The aim is to find, among 10 crystals of 5 elements, one with a mean nearest-neighbour distance of 3.0397 Å, within 0.0500 Å. Candidates are calculated one after the other with rVV10 in the unnamed plane-wave code.

Known beforehand for all candidates is the mean atomic mass, given here:

| candidate | mean atomic mass (u) |
|---|---|
| PdH12C12N2Cl4 (P-1) | 13.95 |
| Mn2Ge2TeSe2S (Pm) | 71.59 |
| HC5SIO (P2_1/c) | 26.22 |
| H17C20N2ClO4 (P1) | 8.75 |
| P2H2C9S2Cl2 (P-1) | 18.06 |
| As2H2C9S2Cl2 (P-1) | 23.23 |
| Ge2SnPbSe3S (Cm) | 92.52 |
| AlGa2Au3Se3S3 (Cm) | 90.87 |
| GaGeSnSbTe5 (P3m1) | 113.42 |
| Ti3WTe2Se5S (P3m1) | 84.13 |

Earlier results for crystals of 5 elements show that those with a higher mean atomic mass mostly have a larger mean nearest-neighbour distance. This guides the choice of candidates. The first candidate is AlGa2Au3Se3S3. Its mean nearest-neighbour distance comes out as 2.4295 Å. The result falls short of the target. Next comes GaGeSnSbTe5, whose mean atomic mass is higher at 113.42 u. Result: 3.0175 Å. This crystal is the one sought, and the search stops after two runs.